Which strain along [0001] under uniaxial stress gives SiGe3 (P-6m2) a transverse strain of -0.20 %, to within 0.04 %? r2SCAN runs in VASP settle this. Runs are possible only at the following settings: -3, -1.5, +1.5 and +3 %.

Starting at -3 %, the result is 0.43 %. So far the value is too high, and a crystal that is stretched in one direction usually shrinks across it. Hence the next run uses -1.5 %. Result: 0.20 %. A linear estimate from the last two runs gives about +1.1 %. The next run uses the nearest setting, +1.5 %, and gives -0.18 %. The result is close enough to -0.20 %, and the search is complete after three runs.